Which of 12 crystals that contain barium has a band gap of 2.0 eV, to within 0.2 eV? To answer this, the band gap is calculated candidate by candidate with r2SCAN, using GPAW 26.7.0. The structures used here were not relaxed in the present calculations but had previously been relaxed with PBEsol.

The table below gives the known mean atomic mass of all candidates.

```
candidate	structure	mean atomic mass (u)
Ba3Mn2O8	R-3m	49.99
BaSeO3	P2_1/m	52.86
Ba3ZrTi2Se9	P4mm	87.31
BaSr2TiWO8	R3m	51.71
BaCaTi2O6	Imm2	36.91
Ba2TiPbO6	Fm-3m	62.57
BaYMnCuO5	P4mm	47.19
BaCuTeF	P4/nmm	86.87
BaZrGa2O6	R32	46.40
Ba5P4	Pnma	90.06
Ba2AlGaSi2H2	Cm	53.69
Ba2NiPtSe6	P-3m1	100.23
```

In earlier results for crystals that contain barium, those with a higher mean atomic mass have mostly shown a smaller band gap, and the selection of candidates relies on this. The first candidate is BaSeO3, for which the band gap comes out as 4.2 eV. The result is above the target, so we continue with BaCuTeF, a candidate with a higher mean atomic mass (86.87 u), and obtain 1.2 eV. The result is below the target, so we continue with Ba2TiPbO6, a candidate with a lower mean atomic mass (62.57 u), and obtain 2.0 eV. That agrees with the target of 2.0 eV closely enough, so this is the crystal in question, and the search stops.